The target is a shortest interatomic distance of 1.841 Å for SiC (zinc blende), within 0.004 Å, and the variable to adjust is the pressure. Each run was a calculation with PBE in the unnamed plane-wave code. For this part of the report, the only settings that could be modelled were -2, -1, 0, 0.9, 2.1, 4.5, 15, 22.5 and 30 GPa.

The search began with a run at -2 GPa, giving 1.902 Å. It is known that pressure usually brings the atoms closer together. As the result up to this point was too high, this pointed towards 0.9 GPa, which gave 1.894 Å. A linear estimate based on the last two runs gives about 20.11 GPa. The nearest available setting is 22.5 GPa, and there the result is 1.841 Å. This lies close enough to the target of 1.841 Å, and the search was therefore stopped after three runs.